Which of 12 crystals that contain nitrogen has a Fermi velocity of 4.1 ×10⁵ m/s, within 0.2 ×10⁵ m/s? To find out, we calculate the Fermi velocity of one candidate after another with PW91 in SIESTA.

For each candidate, the mean nearest-neighbour distance is already known from previous calculations. The values are:

```
candidate	structure	mean nearest-neighbour distance (Å)
ZnSiN2	P-6m2	1.832
In2TeN	R-3m	2.669
HfMoN	P3m1	2.173
VN	wurtzite	1.869
NbMoN2	P-6m2	2.193
ZrHfN2	R-3m	2.274
HfTiCN	P3m1	2.214
NbMoN2	R-3m	2.195
ZrN	rock salt	2.303
TiVCN	R3m	2.095
WN	WC type	2.208
HfWN	P3m1	2.181
```

Earlier results for crystals that contain nitrogen show that those with a larger mean nearest-neighbour distance mostly have a higher Fermi velocity. This guides the choice of the next candidate.

For VN, the first crystal calculated, the result is 2.2 ×10⁵ m/s. That is below the target, so we choose TiVCN, whose mean nearest-neighbour distance of 2.095 Å is larger. It gives 4.2 ×10⁵ m/s. It matches the target of 4.1 ×10⁵ m/s within the tolerance, and the search stops after two runs.